At which share of Ni replaced by Pt does the formation energy of YNi5 (P6/mmm) reach -0.589 eV/atom, to within 0.020 eV/atom? Calculations with PBEsol in GPAW answer the question. The available runs cover 0, 60, 80 and 100 % and nothing in between.

The first run, at 0 %, gives -0.327 eV/atom. The search began at one boundary of the settings, where the value proved too high. Moving to the only side left, it tries 80 % and finds -0.647 eV/atom. Treating the change between the last two runs as linear, we expect the target near 65 %. The run at 60 %, the nearest available, gives -0.599 eV/atom. This result falls inside the tolerance, and the search stops here.